We search 14 crystals that contain gallium for a minimum direct gap of 0.9 eV, within 0.1 eV, with one PBEsol calculation in VASP per candidate.

The table lists the volume per atom of each candidate from previous calculations.

```
candidate,structure,volume per atom (Å³)
AlGa3As3P,Cm,22.067
LiGaSnS4,I-4,22.732
Na3GaO3,C2/m,13.561
Ga5InAs6,Cm,23.576
GaAgTeS,I2_12_12_1,24.967
Al2GaAsN4,Pm,11.498
AlGaIn2As2P2,Pmm2,23.989
AlGa2In2As5,Cm,24.803
GaInH6N2F6,Cm,9.912
Sc2GaN3,Immm,10.679
AlGa2Sb2P,I-4m2,25.800
Al4Ga2As3P3,Pm,21.561
AlGa5As6,Pm,22.752
AlGaAu2O4,R-3m,11.520
```

Among crystals that contain gallium, a larger volume per atom has mostly gone with a smaller minimum direct gap in earlier results. The choice is guided by this.

Al4Ga2As3P3 comes first and gives 1.3 eV. This is too high, so a crystal with a larger volume per atom follows: Ga5InAs6 (23.576 Å³), which gives 0.2 eV. A straight line through the last two results puts the target at a volume per atom of about 22.294 Å³. Of those left, AlGa3As3P (22.067 Å³) comes nearest and gives 0.9 eV. It is thus the crystal sought, identified after three runs.